Picking a crystal by band gap among films that contain indium

The goal is a band gap of 0.923 eV, within 0.040 eV. There are 12 films that contain indium to choose from, and each is calculated with PBEsol in VASP 6.6.1 only when needed. From earlier calculations, the mean nearest-neighbour distance is already known for each candidate:

```
candidate          crystal structure    film  mean nearest-neighbour distance (Å)
AlIn3Pt2(010)                   Cmmm   6.3 Å                               2.6050
SrIn2(10-10)                P6_3/mmc   8.7 Å                               3.1768
InAgSe2(11-20)                  P3m1   8.6 Å                               2.5538
AlGaIn3As5(11-20)                R3m   8.4 Å                               2.5145
Ba3In2O6(101)                 I4/mmm  12.3 Å                               2.2356
GaInN2(010)                   Pmc2_1   5.8 Å                               1.9531
InCo(110)                  CsCl type   4.3 Å                               2.6324
YSc2InN4(100)                 I4/mmm   7.0 Å                               2.2504
Y2AlInN4(11-20)                 P3m1   5.4 Å                               2.0261
Sc2AlIn3N6(010)                 C2/m  14.4 Å                               2.1452
InP(110)                 zinc blende   6.2 Å                               2.5285
InS(010)                        Pnnm  21.4 Å                               2.5426
```

The choice is guided by earlier results for films that contain indium, where a smaller band gap is mostly found together with a larger mean nearest-neighbour distance.

1. We start with InCo(110). Its band gap comes out as 0.000 eV.
2. With the value below the target, GaInN2(010) is chosen for its smaller mean nearest-neighbour distance of 1.9531 Å. It yields 0.944 eV.

Since the result lies within the tolerance, the search is over and this crystal is the one sought.